The runs below search 10 crystals that contain phosphorus for one whose band gap is 1.433 eV, allowing 0.100 eV either way. Each run covers one candidate and uses rVV10 in Quantum ESPRESSO 7.5. All crystal structures in this set come from an earlier relaxation with PBEsol. The search uses the mean atomic mass of each candidate, already known and given in this table.

| candidate | structure | mean atomic mass (u) |
|---|---|---|
| AuP2I | Pmma | 96 |
| B2PN | R3m | 17 |
| In4SbAs2P | Pm | 95 |
| In3Sb2P | P3m1 | 103 |
| LiCdPS4 | I-4 | 40 |
| TaNb3BiAsP2 | Pmm2 | 101 |
| MgZnPI | Pm | 62 |
| Al2InP3 | I-4m2 | 44 |
| LiBePS4 | I-4 | 25 |
| AlCuAs2P2 | C2 | 50 |

Within crystals that contain phosphorus, previous results show an opposite trend between the two properties: as the mean atomic mass increases, the band gap mostly decreases. The next candidate is chosen with this in mind.

1. The search begins with In4SbAs2P, which gives 0.000 eV.
2. Too low, so the next choice is AlCuAs2P2, whose mean atomic mass is lower (50 u). The result is 0.871 eV.
3. That is below the target. The next candidate therefore has a lower mean atomic mass: LiCdPS4, at 40 u, which gives 2.747 eV.
4. A linear estimate from the last two results places the target near a mean atomic mass of 47 u. The closest remaining candidate is Al2InP3, at 44 u. It gives 1.603 eV.

The closest result in this search was 1.603 eV, for Al2InP3. According to the results and the rule used to choose candidates, the wanted crystal would need a mean atomic mass between 44 u and 50 u. Among the candidates not yet tried, none lies in that range, so the search closes without a match.